We want the pressure at which the lattice parameter c of Ga3InAs2N2 (Pm) reaches 6.219 Å, within 0.010 Å. PBE calculations in VASP answer this. Only a fixed set of settings is available: 0, 4, 8 and 12 GPa.

We begin with 8 GPa. This gives 6.283 Å. Physics points the way here: pressure usually shortens the lattice parameters. With the value too high, we pick 12 GPa. The result is 6.213 Å. This is close enough. We end the search here. Between the runs, exactly 6.219 Å lies at about 11.66 GPa.